Among 14 films with (110) faces that contain sulfur, I look for one whose electron affinity is 4.10 eV within 0.10 eV. Each candidate gets its own r2SCAN calculation in the unnamed plane-wave code.

For each candidate, the band gap from earlier calculations is:

| candidate | crystal structure | film | band gap (eV) |
|---|---|---|---|
| TiS2(110) | Pca2_1 | 12.7 Å | 0.760 |
| Th5Si5S4O16(110) | – | 13 Å, S at the surface | 2.535 |
| AgGaS2(110) | – | 8 Å, S at the surface | 2.066 |
| ZnS(110) | zinc blende | 15.4 Å | 2.861 |
| InAgS2(110) | Pna2_1 | 10.6 Å | 1.125 |
| Sn3TeSe3S2(110) | – | 8 Å, Te at the surface | 0.641 |
| Cu2SiS3(110) | Cmc2_1 | 16.3 Å | 1.381 |
| LaSO(110) | Cmce | 13.4 Å | 2.070 |
| SnSeS(110) | Imma | 5.3 Å | 1.268 |
| SiS2(110) | I-42d | 9.7 Å | 2.800 |
| Li2S(110) | antifluorite | 6.1 Å | 3.662 |
| Pb7SeS6(110) | C2/m | 8.3 Å | 1.435 |
| CdS(110) | zinc blende | 14.4 Å | 1.864 |
| Pb2SeS(110) | P4mm | 9.2 Å | 1.196 |

In earlier results for films with (110) faces that contain sulfur, the electron affinity mostly went down when the band gap went up. This guides the search.

First I calculate LaSO(110) and get 1.63 eV.

That is too low, so I take a crystal with a smaller band gap next: TiS2(110), whose band gap is 0.760 eV. It gives 4.94 eV.

A linear estimate from the last two results gives a band gap of roughly 1.092 eV. The closest remaining candidate is InAgS2(110) (1.125 eV), which yields 4.91 eV.

Above the target. A crystal with a larger band gap comes next, AgGaS2(110) with 2.066 eV, giving 4.11 eV.

This is the crystal I was looking for, so the search ends here.